# TaNbN (P3m1) and the strain along [0001] under uniaxial stress needed for a target uniaxial stress

We look for the strain along [0001] under uniaxial stress that brings the uniaxial stress of TaNbN (P3m1) to -1.398 GPa, within 0.300 GPa, using PBEsol calculations in GPAW. We can compute the crystal only at -1, -0.5, +0.5 and +1 %.

A first calculation at +0.5 % yields 1.583 GPa.

So far the result is too high, and physics points the way: more stretching needs more tensile stress. The search therefore tries -0.5 % and obtains -1.600 GPa. That meets the target of -1.398 GPa within the tolerance, so no further runs are needed.